### Band gap among crystals that contain zinc

This section looks for a band gap of 1.1 eV, to within 0.2 eV, among 13 crystals that contain zinc. The band gap of each candidate is computed separately with PBE in Quantum ESPRESSO 7.5. The crystal structures were relaxed beforehand with PBEsol.

The mean atomic mass of each candidate is already known and is listed below.

```
candidate,mean atomic mass (u)
VZnAs (C2),63.7
Zn3CdS4 (P-43m),54.6
MgZnS2 (Cm),38.5
ZnAl2O4 (spinel),26.2
ZnPbTeSe (R3m),119.8
Zn4SeS3 (Pm),54.6
Zn10TeSe8S (Cm),72.3
Sc2ZnPb (P4/mmm),90.6
K4ZnP2 (R-3m),40.5
ZrZn4Bi2P2 (P4/mmm),92.5
ZnSiO3 (R3c),28.3
ZnSe (wurtzite),72.2
Zn2CoO3 (Imm2),39.6
```

Among crystals that contain zinc, a higher mean atomic mass has mostly gone with a smaller band gap in earlier results, and the search uses this as a guide. The search begins with ZnSe. Its band gap is 1.4 eV. This lies above the target. With its higher mean atomic mass of 72.3 u, Zn10TeSe8S is calculated next and gives 1.0 eV. The crystal matches the target value 1.1 eV within the tolerance, which ends the search.